# Locating a wanted band gap among crystals that contain germanium

The task is to find which of 9 crystals that contain germanium has a band gap of 0.9 eV, to within 0.1 eV. Calculations with PBEsol in the unnamed code give the band gap of one candidate at a time.

Earlier calculations supply the mean nearest-neighbour distance for all candidates, and the table below lists them.

| candidate | structure | mean nearest-neighbour distance (Å) |
|---|---|---|
| MgGeAsP | I2_12_12_1 | 2.4140 |
| GeSn3O8 | Cmmm | 1.9728 |
| Ge5Sn | Imm2 | 2.4848 |
| ZrGeO4 | I4_1/a | 1.8398 |
| Pd2Ge | P-62m | 2.5227 |
| TiNbSi2Ge2 | C2 | 2.5766 |
| Mg2GeSnAs4 | I-4 | 2.5043 |
| Zn2SiGeAs4 | I-4 | 2.3945 |
| Mg2SiGeSe6 | R3 | 2.5044 |

Earlier results indicate that, within crystals that contain germanium, the band gap is mostly smaller where the mean nearest-neighbour distance is larger. This trend guides the selection. For the first candidate, Zn2SiGeAs4, the calculation gives 0.6 eV. Too low, so we pick a crystal with a smaller mean nearest-neighbour distance. The choice is GeSn3O8, at 1.9728 Å, which gives 0.9 eV. The search therefore ends with this crystal, after two runs.